### Tuning the lattice parameter a of Mg3Zn2O5 (I4/mmm) by pressure

Goal: find the pressure at which the lattice parameter a of Mg3Zn2O5 (I4/mmm) reaches 2.9270 Å, within 0.0050 Å. Calculated with PBE in VASP 6.6.1. We can compute at 0, 5, 10 and 20 GPa and at no other settings.

First calculation at 0 GPa gives 3.0301 Å.

So far the value is too high. We know that pressure usually shortens the lattice parameters. That points to 5 GPa, which gives 3.0003 Å.

From a straight line through the last two results: about 17.3 GPa. Nearest setting, 20 GPa, gives 2.9293 Å.

Close enough to 2.9270 Å. Search done after three runs.